# Matching a wanted electronic permittivity within crystals that contain cadmium

The task is to pick out, from 11 crystals that contain cadmium, one with an electronic permittivity of 3.681 within 0.200. The candidates are calculated singly with PBEsol in Quantum ESPRESSO. Earlier calculations already give the band gap of each candidate, listed below.

| candidate | band gap (eV) |
|---|---|
| CdPb3F8 (Pm-3m) | 4.1 |
| MgCd2C3N6 (C2/m) | 2.4 |
| CdF2 (P3_121) | 2.1 |
| ZnCd2S3 (Cmc2_1) | 1.3 |
| Be3CdF8 (C2/m) | 5.2 |
| Mg3CdF8 (Cmmm) | 4.8 |
| Mg2Zn3CdS6 (P31m) | 2.1 |
| Zn3CdSeS3 (R3m) | 1.4 |
| CaZn2Cd3S6 (P3m1) | 1.4 |
| SrCdF4 (P4/mmm) | 3.9 |
| BeCdF4 (Cmmm) | 3.7 |

For crystals that contain cadmium, past results suggest that a lower electronic permittivity usually comes with a larger band gap. We pick candidates with that in mind.

1. First up is Mg3CdF8, with an electronic permittivity of 2.192.
2. Too low. Going to a smaller band gap, we tried SrCdF4 (3.9 eV) and got 2.564.
3. That is too low, so we moved to a crystal with a smaller band gap: MgCd2C3N6, at 2.4 eV. It gives 4.292.
4. The result is above the target, so the next pick has a larger band gap. That is BeCdF4, with 3.7 eV, and it gives 2.595.

After four runs, we have not found the crystal we were looking for. The results and the search rule point to a band gap between 2.4 eV and 3.7 eV, aiming at 3.681, yet no candidate left to try has a value there. Of everything computed, MgCd2C3N6 came closest with 4.292.